Dependence of the volume per atom of NiCu3Pt (R3m) on biaxial strain in the (0001) plane

This search determines the biaxial strain in the (0001) plane that brings the volume per atom of NiCu3Pt (R3m) to 12.419 Å³ (tolerance 0.020 Å³). Each run is an EAM calculation in LAMMPS. Runs are available only at 0, +1, +2 and +3 %.

We begin at 0 % and obtain 12.133 Å³. The current value is too low, and stretching a crystal usually gives it more volume. This points to +1 % as the next setting. It gives 12.284 Å³. A straight line through the last two runs reaches the target at about +1.9 %. The nearest available setting, +2 %, gives 12.433 Å³. The result matches the target of 12.419 Å³ within the tolerance, so the search stops after three runs.

The table below lists all runs described above in the order in which they were made.

| strain (%) | volume per atom (Å³) |
|---|---|
| 0 | 12.133 |
| 1 | 12.284 |
| 2 | 12.433 |